We want a volume per atom of 10.4 Å³ for NaNO3 (R-3c), within 0.1 Å³. The setting to change is the pressure. All runs are PBEsol calculations in VASP. We can only run the calculation at 0, 2.5, 5 and 7.5 GPa. No other settings are available.

We begin with 0 GPa and obtain 12.4 Å³. With the value too high, and knowing that pressure lowers the volume per atom, we choose 2.5 GPa. This run gives 11.5 Å³. A linear estimate puts the target at about 5.6 GPa. We choose the nearest setting, 5 GPa. The run gives 10.9 Å³. A straight line through the last two runs reaches the target at about 7.1 GPa. The nearest available setting is 7.5 GPa. It gives 10.4 Å³. The result lies within the tolerance of the target value. We stop.